Among 13 crystals with the rock-salt structure, we look for one with a lattice parameter a of 4.94 Å, within 0.06 Å, calculating the lattice parameter a with MACE-MPA-0 in MACE 0.3.16 for one candidate at a time.

The mean atomic mass is already known for every candidate and is listed below.

```
candidate	mean atomic mass (u)
CdS	72.2
CeN	77.1
ScN	29.5
YAs	81.9
TmAs	121.9
InTe	121.2
BiSb	165.4
ZrB	51.0
GaTe	98.7
PbO	111.6
ErAs	121.1
TiS	40.0
CaSe	59.5
```

In earlier results for crystals with the rock-salt structure, candidates with a higher mean atomic mass mostly also had a larger lattice parameter a, so we let the mean atomic mass steer the search.

The first candidate is PbO, with a lattice parameter a of 5.27 Å. To bring the result down, we pick a crystal with a lower mean atomic mass, namely YAs (81.9 u), and obtain 5.84 Å. The result for YAs moved away from the target, against the rule of thumb, so the mean atomic mass is not all that matters here. We continue the search. Since the value is too high, the next candidate should have a lower mean atomic mass. We chose ScN, with 29.5 u, and found 4.52 Å. A linear estimate from the two latest results points to a mean atomic mass around 46.2 u, and ZrB (51.0 u) is the nearest candidate still left. It gives 4.92 Å. The search ends with ZrB, which gives 4.92 Å and so meets the target after four runs.